# The share of Ba replaced by Sr at which Ba2In2O5 (Ima2) reaches a given mean nearest-neighbour distance

The question here is what share of Ba replaced by Sr brings the mean nearest-neighbour distance of Ba2In2O5 (Ima2) to 2.244 Å, within 0.003 Å. Runs with PBE in VASP 6.6.1 are used to find it. The settings covered by the runs are 0, 25, 50, 75 and 100 %. No other settings can be checked with this data.

The first run, at 75 %, gives 2.203 Å. The value is below the target, and a single run does not show the direction to take. A second run at 50 % gives 2.214 Å. The direction was right, but the step was too short. The next run, at 25 %, gives 2.229 Å. Since the last step did not go far enough, 0 % is tried next, and it gives 2.244 Å. Since this falls within the tolerance, the search is complete.